### Finding the pressure that gives NaLiI6O16 (P-4) a target volume per atom

We looked for the pressure that brings the volume per atom of NaLiI6O16 (P-4) to 15.76 Å³ (tolerance 0.30 Å³), calculating with PET-OMat-S in UPET. The settings open to us are limited to 0, 2.5, 5 and 10 GPa.

At 0 GPa the result is 16.32 Å³. Pressure lowers the volume per atom, as is well established. With the value too high, the search moves to 5 GPa and obtains 13.80 Å³. Since 0 GPa and 5 GPa bracket the target, the next run is at 2.5 GPa, which gives 14.84 Å³. The search ends without a match. The results for 0 GPa and 2.5 GPa, which are neighbours, bracket 15.76 Å³, yet both fall outside the tolerance. 0 GPa comes closest with 16.32 Å³. Linear interpolation puts the target at about 0.9 GPa.